Matching a desired band gap within a set of crystals that contain bromine

In this example we ask which of 13 crystals that contain bromine has a band gap of 1.15 eV, within 0.20 eV. The band gap is calculated for one candidate at a time, using HSE06@PBE in GPAW. It should be mentioned that the crystal structures were taken from an earlier relaxation with PBE. For every candidate the mean atomic mass is already known, as listed in the following table.

```json
[
  {"candidate": "NaLiBr2", "structure": "P4/mmm", "mean atomic mass (u)": 47.4},
  {"candidate": "Rb2IBr", "structure": "P4/mmm", "mean atomic mass (u)": 94.4},
  {"candidate": "KCaIBr2", "structure": "Pmma", "mean atomic mass (u)": 73.2},
  {"candidate": "Na2Tl2PBr", "structure": "P4mm", "mean atomic mass (u)": 94.3},
  {"candidate": "Cs2SnI3Br3", "structure": "Fmm2", "mean atomic mass (u)": 111.7},
  {"candidate": "NaBr", "structure": "rock salt", "mean atomic mass (u)": 51.4},
  {"candidate": "Cs3Sb2Br9", "structure": "P-3m1", "mean atomic mass (u)": 97.2},
  {"candidate": "Cs4NbInBr12", "structure": "R-3m", "mean atomic mass (u)": 94.3},
  {"candidate": "Cs2GePbBr6", "structure": "P4/mmm", "mean atomic mass (u)": 102.5},
  {"candidate": "K2SnPbBr6", "structure": "P4/mmm", "mean atomic mass (u)": 88.4},
  {"candidate": "KSrBr3", "structure": "P4/mbm", "mean atomic mass (u)": 73.3},
  {"candidate": "CsK3Br4", "structure": "Im-3m", "mean atomic mass (u)": 71.2},
  {"candidate": "MoTeBr", "structure": "F-43m", "mean atomic mass (u)": 101.2}
]
```

It helps to know a trend seen in earlier results for crystals that contain bromine: a higher mean atomic mass usually comes with a smaller band gap. We rely on this trend when picking candidates.

We begin with Cs2GePbBr6. Its band gap comes out as 1.61 eV.

We are above the target, so we look for a higher mean atomic mass. The choice falls on Cs2SnI3Br3, with 111.7 u, which gives 1.33 eV.

This crystal meets the target within the tolerance, which concludes the search.